Point defects in crystals that contain gallium: screening for a given substitution energy

Which of these 14 point defects in crystals that contain gallium has a substitution energy of 1.1 eV, within 0.1 eV? I calculated the substitution energy with PET-OMat-S in UPET, one candidate at a time. The table below gives the change in volume per atom of each candidate, taken from earlier calculations.

<table>
<tr><th>candidate</th><th>crystal structure</th><th>defect</th><th>change in volume (%)</th></tr>
<tr><td>Ga3InP4</td><td>R3m</td><td>Sb-doped, cell of 32 atoms</td><td>2.387</td></tr>
<tr><td>GaInCdSe4</td><td>I-4</td><td>Sn-doped, cell of 35 atoms</td><td>1.262</td></tr>
<tr><td>AlGaIn2O6</td><td>P-6m2</td><td>Zr-doped, cell of 30 atoms</td><td>0.321</td></tr>
<tr><td>Al2Ga3N5</td><td>Cm</td><td>Cd-doped, cell of 30 atoms</td><td>3.424</td></tr>
<tr><td>Al3Ga2InAs6</td><td>Pm</td><td>Pb-doped, cell of 24 atoms</td><td>3.169</td></tr>
<tr><td>Ga2SbAs</td><td>R3m</td><td>Se-doped, cell of 32 atoms</td><td>-0.483</td></tr>
<tr><td>AlGa3In2As6</td><td>Pm</td><td>Cd-doped, cell of 24 atoms</td><td>1.653</td></tr>
<tr><td>Ga2InBAs4</td><td>Pm</td><td>Ge-doped, cell of 32 atoms</td><td>0.609</td></tr>
<tr><td>MnGaGe</td><td>P4/nmm</td><td>Sn-doped, cell of 24 atoms</td><td>2.412</td></tr>
<tr><td>Ga3CoCu</td><td>P3m1</td><td>Zn-doped, cell of 30 atoms</td><td>2.116</td></tr>
<tr><td>Ga4BiSb3</td><td>P-4m2</td><td>Si-doped, cell of 32 atoms</td><td>0.182</td></tr>
<tr><td>AlGa3O6</td><td>Cm</td><td>Sn-doped, cell of 30 atoms</td><td>2.866</td></tr>
<tr><td>Al2GaN3</td><td>Cmc2_1</td><td>In-doped, cell of 24 atoms</td><td>2.822</td></tr>
<tr><td>Al4GaP5</td><td>I-4</td><td>Ge-doped, cell of 30 atoms</td><td>1.375</td></tr>
</table>

I chose the next candidate using a trend from earlier results for point defects in crystals that contain gallium: where the change in volume per atom is larger, the substitution energy is mostly higher as well.

1. The first candidate is Si-doped Ga4BiSb3, and its substitution energy comes out as 0.9 eV.
2. Below the target, so I went to a larger change in volume per atom. Zr-doped AlGaIn2O6 (0.321 %) gives -4.1 eV.
3. The result for Zr-doped AlGaIn2O6 moved away from the target, against the rule of thumb, so change in volume per atom is not all that counts. I continued the search. To bring the value up I chose Cd-doped Al2Ga3N5, with a larger change in volume per atom (3.424 %). It gives 5.2 eV.
4. The linear estimate from the last two points gives a change in volume per atom of about 2.056 %. Of the remaining crystals, Zn-doped Ga3CoCu comes closest at 2.116 %, with 1.1 eV.

This crystal fits the target within the tolerance, and I stopped the search after four runs.